The question is at which biaxial strain in the (001) plane the mean nearest-neighbour distance of AuSn4 (Ccce) reaches 2.8592 Å, within 0.0007 Å. I answered it with PBEsol calculations in VASP. The setup allows runs at -1, 0, +1 and +2 % and at no other settings.

The first setting is 0 %. The result is 2.8611 Å. The value so far is too high. Since stretching a crystal usually moves its atoms apart, the next run was -1 %, which gave 2.8577 Å. The search ends without a setting inside the tolerance. -1 % and 0 % are neighbours, and 2.8592 Å falls between their results, yet both miss it. -1 % comes closest with 2.8577 Å. Interpolating linearly between the two gives about -0.6 % for 2.8592 Å.